This section asks one question. What biaxial strain in the (10-10) plane gives MgZnO2 (P3m1) a mean nearest-neighbour distance of 2.091 Å, within 0.002 Å? Runs with CHGNet 0.3.0 in the chgnet package settle it. Only the settings -3, -2, -1 and 0 % are available for runs.

At -2 %, the first run yields 2.106 Å.

The value so far is too high. It is known that stretching a crystal usually moves its atoms apart. The next run therefore used -3 % and gave 2.091 Å.

The value falls within the tolerance. The search took two runs in all.